Search over the biaxial strain in the (001) plane for TiNb2Mo5 (Cm), target density 9.115 g/cm³, tolerance 0.020 g/cm³. Method PBE, program VASP 6.6.1. Settings that can be run are limited to -2.4, -1.6, -0.8 and 0 %.

Starting at 0 %, the result is 9.082 g/cm³. With the value too low, -1.6 % is taken next, since stretching a crystal usually lowers its density. Obtained: 9.236 g/cm³.

Bracket -1.6 % to 0 %. Intermediate run at -0.8 %: 9.161 g/cm³. Between -0.8 % and 0 % there is no further setting, and the target 9.115 g/cm³ lies between their results without either being within tolerance. Nearest result: 9.082 g/cm³, from 0 %. Estimated crossing by straight line: about -0.33 %.

All runs described above are listed below in the order they were made.

| strain (%) | density (g/cm³) |
|---|---|
| 0 | 9.082 |
| -1.6 | 9.236 |
| -0.8 | 9.161 |